## The mean nearest-neighbour distance of Ti3Al (P6_3/mmc) as a function of biaxial strain in the (0001) plane

Using PBEsol in VASP 6.6.1, we look for the biaxial strain in the (0001) plane at which Ti3Al (P6_3/mmc) reaches a mean nearest-neighbour distance of 2.7605 Å, allowing a deviation of 0.0030 Å. Runs exist for -2.25, -1.5, -0.75 and 0 % and for no other settings, so the question has to be answered on this grid.

At 0 %, the starting point, the result is 2.7933 Å. As stretching a crystal usually moves its atoms apart, and the present value is too high, the search moves towards −1.5 %. With this setting we obtain 2.7590 Å. This is within the tolerance of the target, so the search ends here. An interpolation between the runs suggests that the value would be exactly 2.7605 Å at about −1.434 %.